Screening of crystals of space group Pm for a target electronic permittivity

Among 11 crystals of space group Pm, one with an electronic permittivity of 5.73, within 0.30, is to be found. Candidates are calculated one at a time with PBEsol in VASP 6.6.1. Known band gap of the candidates, from previous calculations:

| candidate | band gap (eV) |
|---|---|
| Si2GeSnO8 | 2.28 |
| Al2In2SeS3 | 1.34 |
| CaHfTiPbO6 | 2.70 |
| LaScBr4Cl2 | 2.28 |
| Mg3Zn3W2N8 | 2.96 |
| ZnBe3O4 | 3.63 |
| ZrTiSi2O8 | 4.20 |
| Ca2BrCl3 | 4.82 |
| Ga3InS4 | 1.70 |
| K2Y2S3O | 2.19 |
| Al5GaN6 | 3.09 |

Earlier results for crystals of space group Pm show that those with a larger band gap mostly have a lower electronic permittivity. This was used to guide the choice.

The search starts with Al5GaN6, for which an electronic permittivity of 4.81 is obtained. To bring the result up, CaHfTiPbO6 is calculated next, with a smaller band gap of 2.70 eV. It gives 5.54. The target of 5.73 is met by this crystal. The search is complete after two runs.